Among 15 crystals that contain ruthenium, we look for one with a maximum atomic spin moment of 0.94 μB, within 0.10 μB, calculating the maximum atomic spin moment with r2SCAN in the unnamed plane-wave code for one candidate at a time.

Each candidate's mean nearest-neighbour distance is already available from earlier calculations, and we list these values here.

| candidate | mean nearest-neighbour distance (Å) |
|---|---|
| Ba2TlRuO6 (Fm-3m) | 2.180 |
| Ba2RuBO6 (Fm-3m) | 2.029 |
| Ba2NbRuO6 (P4/mmm) | 2.160 |
| GaCoCuRu (P4mm) | 2.495 |
| Ca2LaRuO6 (R-3) | 2.081 |
| HoRu2Ge2 (I4/mmm) | 2.587 |
| Al8FeRuOs2 (Pm) | 2.548 |
| ZrRuPb2O6 (Fm-3m) | 2.160 |
| MnRu2Ge (Heusler) | 2.584 |
| TiNbRu2O8 (Cmmm) | 1.974 |
| ZrRuN (P4/nmm) | 2.127 |
| Sr2ZrRuO6 (P4/mmm) | 2.160 |
| VFeRu2 (Heusler) | 2.582 |
| NbRuO4 (Cmmm) | 1.998 |
| Sr3ZrRuO7 (I4mm) | 2.148 |

We are guided by earlier results for crystals that contain ruthenium, in which a larger mean nearest-neighbour distance mostly came with a larger maximum atomic spin moment.

The first candidate is Sr3ZrRuO7, with a maximum atomic spin moment of 1.22 μB.

Since the value is too high, the next candidate should have a smaller mean nearest-neighbour distance. We chose Ca2LaRuO6, with 2.081 Å, and found 1.64 μB.

Against expectation, the value for Ca2LaRuO6 moved away from the target, so the mean nearest-neighbour distance is only part of the picture. We continue nonetheless. To bring the result down, we pick a crystal with a smaller mean nearest-neighbour distance, namely TiNbRu2O8 (1.974 Å), and obtain 0.89 μB.

This is within the tolerance of the target value, so this crystal is the one we were looking for, found after three runs.